For Si3SnO8 (C2/m), we search for the biaxial strain in the (010) plane that brings the minimum direct gap to 3.327 eV, allowing a deviation of 0.020 eV. All runs use WC in GPAW 26.7.0. The atomic positions and cell shapes come from an earlier relaxation with PBEsol. Only the following settings are available for runs: -2, -1, 0, +1 and +2 %.

The first run, at 0 %, gives 3.095 eV. The first value lies below the target. To learn which way to move, we add a run at -1 %, giving 3.210 eV. From a straight line through the last two points we estimate -2.0 %. The closest setting available is -2 %, giving 3.331 eV. The value falls within the tolerance, so no further runs are needed. In all, the search took three runs.

The following table gathers each run mentioned above, arranged in the order in which it was made.

| strain (%) | minimum direct gap (eV) |
|---|---|
| 0 | 3.095 |
| -1 | 3.210 |
| -2 | 3.331 |